### Search over biaxial strain in the (0001) plane for a prescribed elastic constant C11 in MgGeN2 (P3m1)

Target: an elastic constant C11 of 278 GPa (tolerance 5 GPa) for MgGeN2 (P3m1), adjusted through the biaxial strain in the (0001) plane. Method: PBEsol, Quantum ESPRESSO. Calculations are available only at -3, -1.5, 0, +1.5 and +3 %.

At 0 %, the first calculation yields 251 GPa. This is below the target. A single run does not show which direction to take, so a second run was made at +1.5 %, giving 225 GPa. A straight line through the last two runs reaches the target at about -1.6 %. The nearest available setting is -1.5 %, which gives 277 GPa. This value lies within the tolerance of the target, and the search stops here.